Locating the biaxial strain in the (111) plane at which Ba2ZrPbO6 (Fm-3m) attains a given volume per atom

At which biaxial strain in the (111) plane does the volume per atom of Ba2ZrPbO6 (Fm-3m) come to 15.880 Å³, within 0.040 Å³? This was determined from PBE calculations performed in CP2K. Runs are available at -2, -1, 0, +1 and +2 % and at no other settings.

The first calculation, at -1 %, gave 15.773 Å³. The value obtained so far was too low. Since stretching a crystal usually gives it more volume, the next run used 0 %, which gave 15.981 Å³. No setting met the tolerance. The target of 15.880 Å³ lies between the results for -1 % and 0 %, which are neighbouring settings, but neither result is close enough. The nearer of the two is 0 %, with 15.981 Å³, and linear interpolation between them places the target at about -0.5 %.